# Searching crystals of space group P3m1 for a target density

Among 12 crystals of space group P3m1, we looked for a density of 9.80 g/cm³, within 0.20 g/cm³. The density was computed with MACE-MPA-0 in MACE 0.3.16 for one candidate at a time.

Below, the candidates are listed with their known mean atomic mass.

```
candidate     mean atomic mass (u)
ZnGeO2                          43
Cu2TeSe                         83
HfNbCN                          74
Al2Ga4SbAs5                     69
ScGaIn2N4                       50
Cu2Au4Pd3Sn3                   133
MnSnSbN                         77
MgHg2Te3                       135
ZrSi3Ge2C2                      43
Mg3SiSe                         36
Hf3Ta2                         179
Cu3Au3Sn5Bi                    132
```

The choice of candidates followed a trend from earlier results for crystals of space group P3m1. In these, the mean atomic mass and the density mostly rise together. For ZrSi3Ge2C2, the first candidate, the density is 4.73 g/cm³. The result falls short of the target. Cu3Au3Sn5Bi, with its higher mean atomic mass of 132 u, gives 9.94 g/cm³. It is therefore the crystal we were looking for. The search took two runs.